The pressure that gives NaSbF6 (Fm-3m) a chosen minimum direct gap

This entry records a search for the pressure at which NaSbF6 (Fm-3m) attains a minimum direct gap of 4.827 eV to within 0.030 eV, using LDA in CP2K. Calculations for this entry are available only at 0, 1.5, 3 and 6 GPa.

Starting at 0 GPa, the calculation gives 4.585 eV. The opening run sat at the end of the available range and fell short of the target. Only one direction is left to try, so 3 GPa follows, with a result of 4.751 eV.

The direction is right but the distance too short. At 6 GPa, further along, the value comes out at 4.915 eV. This search does not end in a match. The results for the neighbouring settings 3 GPa and 6 GPa lie on either side of the target of 4.827 eV, each outside the tolerance. The nearer is 3 GPa at 4.751 eV. By linear interpolation, the target corresponds to about 4.4 GPa.